The aim is a volume per atom of 34.05 Å³ for HgCdTe2 (R3m), with a tolerance of 0.03 Å³. The required strain along [0001] under uniaxial stress is located by a series of Stillinger-Weber calculations in LAMMPS. The settings considered here are restricted to 0, +1.5, +3 and +4.5 %.

At 0 %, a value of 33.84 Å³ is obtained. It is known that stretching a crystal usually gives it more volume. With the current value too low, the calculation was therefore repeated at +1.5 %, which yielded 34.05 Å³. This meets the target: at +1.5 %, a value of 34.05 Å³ is obtained, after two runs in total.